For SiSn3O8 (Pmmm), I determine with AM05 calculations in SIESTA 5.4.2 the biaxial strain in the (010) plane at which the effective hole mass comes to 1.97 mₑ within 0.01 mₑ. Before these calculations, I relaxed the crystal structures with a different method, PBE. The settings available to me were -2, -1, 0 and +1 %, and I have no results in between.

I begin at 0 %, where I find 1.88 mₑ.

The value lies below the target. With only one point I cannot tell the direction, so I try +1 % next and obtain 1.98 mₑ. This matches the target of 1.97 mₑ within the tolerance, so I stopped the search after two runs.